Among 12 crystals that contain arsenic, which one has a band gap of 0.6 eV, within 0.1 eV? We calculate the band gap one candidate at a time with HSE06 in VASP. The geometries used here come from an earlier relaxation with PBEsol. To guide the choice, this is the mean atomic mass of every candidate, already known:

```json
[
  {"candidate": "LiCdAs", "structure": "half-Heusler", "mean atomic mass (u)": 65},
  {"candidate": "MgAgAs", "structure": "half-Heusler", "mean atomic mass (u)": 69},
  {"candidate": "Mg2AsCl", "structure": "R3m", "mean atomic mass (u)": 40},
  {"candidate": "CaLiGaAs2", "structure": "P3m1", "mean atomic mass (u)": 53},
  {"candidate": "CsZn4AsN2", "structure": "P4/mmm", "mean atomic mass (u)": 62},
  {"candidate": "LiHgAs", "structure": "half-Heusler", "mean atomic mass (u)": 94},
  {"candidate": "B6As", "structure": "R-3m", "mean atomic mass (u)": 20},
  {"candidate": "LiMgAs", "structure": "half-Heusler", "mean atomic mass (u)": 35},
  {"candidate": "AlGa2BAs4", "structure": "P3m1", "mean atomic mass (u)": 60},
  {"candidate": "KCrAs2S7", "structure": "C2", "mean atomic mass (u)": 42},
  {"candidate": "Al3In2As3P2", "structure": "Imm2", "mean atomic mass (u)": 60},
  {"candidate": "Al2In2As3P", "structure": "Pmm2", "mean atomic mass (u)": 67}
]
```

For crystals that contain arsenic, earlier results show that the mean atomic mass and the band gap mostly move in opposite directions, with a higher mean atomic mass going along with a smaller band gap, and that guides the search. The first calculation is for MgAgAs, and the result is 0.0 eV. The value is too low. The next choice is therefore AlGa2BAs4, which has a lower mean atomic mass of 60 u, and its result is 0.6 eV. So the search stops here, since this crystal is the one we were after, found after two runs.